We seek, among 12 crystals that contain rubidium, a crystal with an effective electron mass of 0.463 mₑ. A deviation of 0.010 mₑ is accepted. Each candidate is calculated separately with PBE, using CP2K.

Each candidate's minimum direct gap is available from earlier calculations. These values appear in the table that follows.

| candidate | minimum direct gap (eV) |
|---|---|
| RbCdGeAs2 (P-1) | 0.77 |
| RbI (CsCl type) | 3.42 |
| Rb2SnBr6 (Fm-3m) | 1.04 |
| RbScCdN2 (P-4m2) | 1.33 |
| Rb2LiBiCl6 (P4/mmm) | 1.55 |
| RbMgScN2 (P-4m2) | 2.15 |
| Rb3NaMg4F12 (Im-3m) | 6.64 |
| RbLaZrHfO6 (Cm) | 3.59 |
| Rb2CaSnBr6 (P4/mmm) | 1.30 |
| Rb4SnS4 (P-43m) | 1.76 |
| RbAu3S2 (C2/m) | 1.41 |
| RbLuS2 (R-3m) | 3.02 |

The choice is guided by a trend. For crystals that contain rubidium, those with a larger minimum direct gap mostly show a larger effective electron mass.

We begin with Rb2LiBiCl6. The result is 0.228 mₑ. The value is too low. A larger minimum direct gap is called for, so RbLaZrHfO6 comes next (3.59 eV). The result is 0.672 mₑ. A straight line through the last two results puts the target at a minimum direct gap of about 2.63 eV. Of the remaining candidates, RbLuS2 comes nearest, at 3.02 eV. It gives 0.487 mₑ. This is too high. The next candidate should have a smaller minimum direct gap. We take RbMgScN2, with a minimum direct gap of 2.15 eV. It gives 0.376 mₑ. This search closes without a result after four runs. Its guiding rule and the values found so far point to a minimum direct gap above 2.15 eV and below 3.02 eV. No candidate left untried lies in that window. The best approach was 0.487 mₑ, for RbLuS2.